The target is a volume per atom of 17.4 Å³ for Cu2IN (I-4m2), within 0.1 Å³. We calculate with LDA in VASP 6.6.1 to locate the pressure that gives it. Runs are available at 0, 2, 4, 6 and 8 GPa and at no other setting.

A first calculation at 6 GPa gives 17.6 Å³.

With the value too high, the study turns to the side that the physics favours, because pressure lowers the volume per atom. It runs 8 GPa and obtains 17.4 Å³. The result lies within the tolerance, which ends the search after two runs.